Finding a target surface energy among films with (11-20) faces

Starting from 11 films with (11-20) faces, candidates were calculated one by one with r2SCAN in the unnamed code to find one with a surface energy of 0.515 J/m², within 0.040 J/m².

Values of the mean nearest-neighbour distance were available from earlier calculations for all candidates. They are collected in the table below.

```
candidate         crystal structure    film  mean nearest-neighbour distance (Å)
Al2In3As5(11-20)                R3m   8.4 Å                               2.5265
AgBiAsI(11-20)                  R3m   6.2 Å                               2.7377
Al2SbP(11-20)                  P3m1  18.4 Å                               2.4339
AlBPN(11-20)                   P3m1   9.5 Å                               1.7162
NbWCN(11-20)                   P3m1   8.7 Å                               2.1202
LiCuS(11-20)               P6_3/mmc   7.8 Å                               2.2788
Pb5Te3Se2(11-20)               R-3m   8.9 Å                               2.9615
Al3Cu2(11-20)                 P-3m1   4.1 Å                               2.4846
InCuO2(11-20)                  P3m1   5.2 Å                               1.9734
MgGaInO4(11-20)                 R3m   5.0 Å                               1.9387
CuScO2(11-20)              P6_3/mmc   4.8 Å                               1.8716
```

In earlier results for films with (11-20) faces, those with a larger mean nearest-neighbour distance mostly had a lower surface energy, and this trend guided the search.

The first candidate was MgGaInO4(11-20), with a surface energy of 1.387 J/m². Since the value was too high, LiCuS(11-20) was calculated next, as its mean nearest-neighbour distance of 2.2788 Å was larger. The result was 0.506 J/m². With this, the crystal matching 0.515 J/m² had been found, after two runs.